Tuning the volume per atom of TaNb3P4 (C2) by biaxial strain in the (010) plane

The question was at which biaxial strain in the (010) plane the volume per atom of TaNb3P4 (C2) reached 15.267 Å³, within 0.050 Å³. I answered it with calculations using PBEsol in VASP. Runs were possible at -3, -1.5, 0, +1.5 and +3 % and at no other settings.

The starting point was 0 %, and the run there gave 15.515 Å³. The result so far was too high, and stretching a crystal usually gives it more volume. That pointed to −3 % as the next setting, which gave 15.043 Å³.

From a linear estimate based on the last two runs, the target lay at about −1.6 %. I used −1.5 %, the nearest setting available, and got 15.280 Å³. That matched the target of 15.267 Å³ within the tolerance, so I stopped.